**Looking through crystals that contain titanium for a set value of elastic constant C11**

Among 14 crystals that contain titanium, we look for one with an elastic constant C11 of 173.79 GPa, to within 20.00 GPa. Each candidate is calculated in turn, with PET-MAD-S 1.6 in UPET.

From earlier calculations we already know the formation energy of each candidate:

<table>
<tr><th>candidate</th><th>formation energy (eV/atom)</th></tr>
<tr><td>Ti2AlRu (P3m1)</td><td>-0.2413</td></tr>
<tr><td>Ti3TaAl2N2 (P3m1)</td><td>-1.1754</td></tr>
<tr><td>TiNbSi (P3m1)</td><td>-0.1203</td></tr>
<tr><td>TiW2Si5Ge (I4mm)</td><td>-0.2933</td></tr>
<tr><td>Ti4MoC5 (R-3m)</td><td>-0.8568</td></tr>
<tr><td>ZrTiCS (R3m)</td><td>-1.4566</td></tr>
<tr><td>Hf3TiC4 (P4/mmm)</td><td>-1.0743</td></tr>
<tr><td>HfTiN2 (P4/nmm)</td><td>-1.9414</td></tr>
<tr><td>TiNbAl5Cu (P4/mmm)</td><td>-0.3245</td></tr>
<tr><td>TiNbSiC (R3m)</td><td>-0.6971</td></tr>
<tr><td>TiAlCN (R3m)</td><td>-1.0263</td></tr>
<tr><td>TiNbAlC (R3m)</td><td>-0.7079</td></tr>
<tr><td>TiSiN2 (R-3m)</td><td>-1.1150</td></tr>
<tr><td>Ti3Sn (Cu3Au type)</td><td>-0.3206</td></tr>
</table>

Earlier results for crystals that contain titanium show that those with a higher formation energy mostly have a lower elastic constant C11. We use this to guide the choice.

Starting with Hf3TiC4, we get 452.11 GPa. The value is too high. Going to a higher formation energy, the next candidate is TiNbSi at -0.1203 eV/atom, giving 166.24 GPa. At 166.24 GPa, TiNbSi reaches the target. The search needed two runs.